**Among crystals that contain bromine, a crystal with the wanted entropy at 298 K**

This section searches 12 crystals that contain bromine for one whose entropy at 298 K is 53.56 J/(K·mol of atoms), within 1.00 J/(K·mol of atoms). Each candidate is calculated in turn with PET-OMAD-S in UPET.

Earlier calculations provide the mean nearest-neighbour distance for every candidate, as listed in the table.

| candidate | structure | mean nearest-neighbour distance (Å) |
|---|---|---|
| Na4BrCl3 | Pm-3m | 2.8499 |
| LiAg3Br4 | Pm-3m | 2.8232 |
| LuBi2BrO4 | P4/mmm | 2.3864 |
| CsK3Br4 | Pm-3m | 3.3861 |
| Ba2BrN | R-3m | 2.9359 |
| RbK3Br4 | Pm-3m | 3.3181 |
| Cu4I3Br | P-43m | 2.5007 |
| Cu2IBr | P-4m2 | 2.4750 |
| Sr2H2BrCl | P4mm | 2.6712 |
| SrCaBrN | P2/m | 2.6517 |
| Rb4I3Br | Pm-3m | 3.5981 |
| K2IBr | P4/mmm | 3.3996 |

Earlier results for crystals that contain bromine show that those with a larger mean nearest-neighbour distance mostly have a higher entropy at 298 K. This guides the choice of the next candidate. The search starts with SrCaBrN, which gives an entropy at 298 K of 33.16 J/(K·mol of atoms). This is below the target, and K2IBr is chosen next for its larger mean nearest-neighbour distance of 3.3996 Å. It yields 52.65 J/(K·mol of atoms). This matches the target of 53.56 J/(K·mol of atoms), so the search stops with this crystal.